The search concerns 16 sulfur vacancies. The aim is to find one with a defect formation energy of 2.3 eV ± 0.1 eV, calculating the candidates one at a time with r2SCAN+D3(BJ) in the unnamed code.

The maximum shift of a host atom of each candidate is known from earlier calculations and is listed below.

| candidate | crystal structure | defect | max. shift of a host atom (Å) |
|---|---|---|---|
| TaWMo2S8 | Imm2 | S vacancy (site 2 of 4), cell of 23 atoms | 0.05 |
| NbWSeS3 | Cm | S vacancy (site 6 of 6), cell of 23 atoms | 0.19 |
| WMoS4 | Pm | S vacancy (site 2 of 4), cell of 35 atoms | 0.10 |
| GaIn3Se3S | P3m1 | S vacancy, cell of 31 atoms | 0.23 |
| Mo4Se5S3 | Cm | S vacancy (site 3 of 3), cell of 23 atoms | 0.08 |
| WMo3S8 | Pmm2 | S vacancy (site 4 of 4), cell of 23 atoms | 0.04 |
| Ti2Sn3Se4S6 | P3m1 | S vacancy (site 2 of 6), cell of 44 atoms | 0.40 |
| TaWMoS6 | P3m1 | S vacancy (site 1 of 6), cell of 35 atoms | 0.33 |
| Pt3SnSe6S2 | P3m1 | S vacancy (next to 3 Sn), cell of 35 atoms | 0.66 |
| Hf2SnSe3S3 | P3m1 | S vacancy (site 2 of 3), cell of 62 atoms | 0.57 |
| Mo4Te3Se4S | P3m1 | S vacancy, cell of 47 atoms | 0.10 |
| ZrHf2Nb2S10 | Cm | S vacancy (site 4 of 10), cell of 29 atoms | 0.35 |
| ZrSeS | P3m1 | S vacancy (site 1 of 3), cell of 35 atoms | 0.07 |
| Hf2TaSnS8 | P3m1 | S vacancy (site 7 of 8), cell of 47 atoms | 0.04 |
| RbInS2 | I4/mcm | S vacancy, cell of 31 atoms | 0.24 |
| Sc3S2 | R-3m | S vacancy, cell of 34 atoms | 0.09 |

In earlier results for sulfur vacancies, the maximum shift of a host atom and the defect formation energy mostly move in opposite directions: a larger maximum shift of a host atom comes with a lower defect formation energy. The search uses this.

For the first candidate, the S vacancy in Mo4Te3Se4S, the calculated defect formation energy is 3.7 eV.

The value lies above the target. Next comes the S vacancy in ZrHf2Nb2S10, which has a larger maximum shift of a host atom, namely 0.35 Å, and gives 2.9 eV.

Joining the last two results by a straight line gives a maximum shift of a host atom of about 0.54 Å for the target. The S vacancy in Hf2SnSe3S3, whose maximum shift of a host atom is 0.57 Å, is the nearest remaining choice and gives 2.3 eV.

This crystal is the one sought, and the search ends.